At which thickness of a film with (010) faces does the density of states near the Fermi level of Ta3CN2 (Amm2) come to 0.36 states/eV per atom, to within 0.01 states/eV per atom? This question is addressed through PBEsol calculations carried out in VASP. Runs are possible at 4.6, 9.2, 13.7 and 18.3 Å and at no other settings.

The initial run was made at 9.2 Å and produced 0.49 states/eV per atom.

This value is too high, and a single run does not show in which direction to proceed. A second run was therefore made at 13.7 Å, giving 0.38 states/eV per atom.

As the last step did not go far enough, though in the right direction, the next setting was 18.3 Å. It produced 0.35 states/eV per atom.

The tolerance is met, and the search is accordingly closed.

The following table records each of these runs in the sequence in which it was performed.

```
thickness (Å)  DOS within 0.2 eV of the Fermi level (states/eV per atom)
9.2                                                                 0.49
13.7                                                                0.38
18.3                                                                0.35
```